The aim is to find the pressure at which Al (fcc) has a volume per atom of 15.91 Å³, to within 0.10 Å³. Calculations were carried out with PET-OMAD-S in UPET. Runs can be carried out at 0, 3, 6 and 12 GPa and at no other settings.

Starting at 0 GPa, the calculation returns 16.18 Å³.

So far the value is too high. It is known that pressure lowers the volume per atom. The search therefore continues with 3 GPa, and the result is 15.60 Å³. The target of 15.91 Å³ lies between the results for 0 GPa and 3 GPa, which are neighbouring settings, but neither result falls within the tolerance. The closer of the two is 0 GPa, with 16.18 Å³. Linear interpolation between the two results places the target at about 1.4 GPa.